**Screening crystals that contain sodium for a wanted minimum direct gap**

Which of these 8 crystals that contain sodium has a minimum direct gap of 2.26 eV, to within 0.10 eV? We work through them one at a time with PBE in FLEUR. The atomic positions and cell shapes used here were obtained earlier with PBEsol. Each candidate's mean atomic mass is known in advance and given below.

```
candidate	mean atomic mass (u)
Na2Li2SeO (R3m)	25.81
NaBr (rock salt)	51.45
NaAgBr2 (R-3m)	72.67
NaSbSe2 (R-3m)	75.67
NaF (rock salt)	20.99
NaAgF2 (R-3m)	42.21
NaAgCl2 (R-3m)	50.44
NaScO2 (R-3m)	24.99
```

Earlier results tell us that for crystals that contain sodium, the minimum direct gap is mostly smaller when the mean atomic mass is higher. That guides the choice here. First up is NaF, with a result of 6.33 eV. To bring the value down we choose a higher mean atomic mass: NaAgBr2 has 72.67 u and gives 2.26 eV. Target reached: NaAgBr2 comes out at 2.26 eV, close enough to 2.26 eV.